The question was which of 10 crystals of space group C2/m that contain tellurium comes to a lattice parameter b of 4.068 Å, within 0.010 Å. I calculated the lattice parameter b one candidate at a time with SevenNet-l3i5+D3(BJ) in SevenNet 0.13.0.

The mean atomic mass, which did not need calculating, is given for each candidate in the table below.

```
candidate     mean atomic mass (u)
GaTe                            99
SbAsTe2S                        97
Sb2Te2Se                       116
As2Te3                         107
Sb2TeSe4                        98
Bi2Sb2Te3Se3                   128
WMoTeSe3                       107
Sb4Te3Se3                      111
BiSbTe2S                       124
Sb2Te2O                        103
```

In earlier results for crystals of space group C2/m that contain tellurium, the ones with a higher mean atomic mass mostly have a larger lattice parameter b too, so I picked candidates with that in mind. To begin with I took Sb2Te2Se, which gave 4.183 Å. Since the result was above the target, I moved to Sb4Te3Se3, with a lower mean atomic mass of 111 u, and got 4.153 Å. The last two results, joined by a straight line, point to a mean atomic mass of about 97 u. Among the remaining crystals SbAsTe2S is closest, with 97 u, and it gave 4.056 Å. A straight line through the last two results puts the target at a mean atomic mass of about 99 u. Of the crystals left, GaTe comes nearest, at 99 u, and it gave 4.067 Å. That makes this crystal the one being looked for, and the search stops here.